**Target Young's modulus: a search among crystals that contain gallium**

The question is which of 14 crystals that contain gallium has a Young's modulus of 186.81 GPa, within 6.00 GPa. We calculate the Young's modulus one candidate at a time with SevenNet-0 in SevenNet 0.13.0. The formation energy for each candidate is already known from earlier calculations:

```
candidate       structure  formation energy (eV/atom)
GaInO3                R3c                       -1.70
AlGa2As3             C222                       -0.40
Al2Ga5SbAs6           R3m                       -0.34
AlGaInSb3              Cm                       -0.15
GaAlN2               P3m1                       -0.99
AlGaSbAs               Pm                       -0.28
Sc2AlGa3In2O12         R3                       -2.33
Ga7Sb2P5              R3m                       -0.30
Li3Al2GaO6           C2/m                       -2.50
AlGa2AsP2            P3m1                       -0.48
Mg2GaIn3O8           R-3m                       -1.95
Gd2GaAu2Sb          P-6m2                       -0.84
EuAlGa3              I4mm                       -0.43
GdY3Ga4O12             Pm                       -2.73
```

For crystals that contain gallium, earlier results point to a trend: as the formation energy goes up, the Young's modulus mostly goes down. So a higher formation energy suggests a lower Young's modulus, and we pick accordingly.

1. The first candidate is AlGa2As3, and its Young's modulus comes out at 74.67 GPa.
2. That is too low, so we move to a crystal with a lower formation energy: Mg2GaIn3O8, at -1.95 eV/atom. It gives 141.46 GPa.
3. Below target, so on to Li3Al2GaO6, where the formation energy is lower (-2.50 eV/atom). It gives 184.43 GPa.

The search is done, since this crystal is the match. Total: three runs.